Using TASK in GPAW 26.7.0, I calculate the band gap of one candidate at a time until one of 16 crystals that contain phosphorus reaches 1.345 eV, within 0.090 eV. All structures come from an earlier relaxation with r2SCAN.

As a guide, here is the known mean atomic mass of each candidate.

| candidate | mean atomic mass (u) |
|---|---|
| Al2AsP (P3m1) | 40 |
| Ga4SbP3 (P-43m) | 62 |
| InP (wurtzite) | 73 |
| SrAl2P2 (P6_3/mmc) | 41 |
| In4Cu2AsPSe4 (C222) | 84 |
| Ga4BiP3 (P-43m) | 73 |
| AlIn2As2P (Imm2) | 73 |
| Ba3P4 (Fdd2) | 77 |
| SrP2C (R-3m) | 40 |
| Sr3P4 (Fdd2) | 55 |
| Na4P3C4N (Fmm2) | 21 |
| Ga4AsP3 (P-43m) | 56 |
| Al2InP3 (I-4m2) | 44 |
| In4SbP3 (Amm2) | 84 |
| Zn2SiGeP4 (I-4) | 44 |
| In4BiP3 (P-43m) | 95 |

Within crystals that contain phosphorus, the earlier data show that a higher mean atomic mass usually means a smaller band gap. This guides which crystal I look at next.

For Zn2SiGeP4, the first crystal I calculate, the result is 1.697 eV. To bring the value down, I go to a crystal with a higher mean atomic mass: Sr3P4 (55 u). It gives 1.472 eV. From the last two results, a straight line suggests a mean atomic mass near 61 u. I take Ga4SbP3, the nearest of those left at 62 u, and obtain 1.323 eV. With this crystal I have found the one with 1.345 eV, after three runs in all.